Among 13 sheets that contain arsenic, we want one whose electron affinity is 4.06 eV, within 0.02 eV. The electron affinity comes from PBE+D3(BJ) calculations in GPAW, one crystal at a time.

The table below shows the mean nearest-neighbour distance for each candidate. These values come from earlier calculations.

| candidate | form | mean nearest-neighbour distance (Å) |
|---|---|---|
| Zn2AsBr | single layer | 2.45 |
| Bi4AsTe4Cl | single layer | 3.02 |
| SbAsTe2Se | 3 layers | 2.88 |
| GePbAs2 | 2 layers | 2.58 |
| SbAsTe2S | single layer | 2.82 |
| AsI3 | 3 layers | 2.87 |
| SbAsI6 | single layer | 2.90 |
| Ge2AsP | single layer | 2.40 |
| AsP | single layer | 2.30 |
| Bi2SbAsTe5Se | single layer | 2.94 |
| As4Se3S3 | single layer | 2.44 |
| BiAsTe2Se | single layer | 2.91 |
| Cd2AsI | single layer | 2.68 |

Earlier results for sheets that contain arsenic show a pattern. Those with a larger mean nearest-neighbour distance mostly have a larger electron affinity. This guides our choice. Candidate 1 is SbAsTe2Se. We get an electron affinity of 4.21 eV. The result is too high, so we go to a smaller mean nearest-neighbour distance. The next candidate is Cd2AsI (mean nearest-neighbour distance 2.68 Å). We get 3.91 eV. A straight line through the last two results reaches the target at a mean nearest-neighbour distance of about 2.78 Å. The nearest remaining candidate is SbAsTe2S, with 2.82 Å. We get 3.99 eV. The result is too low. Next comes a crystal with a larger mean nearest-neighbour distance. We take AsI3 (2.87 Å) and get 4.05 eV. This is the crystal we were looking for.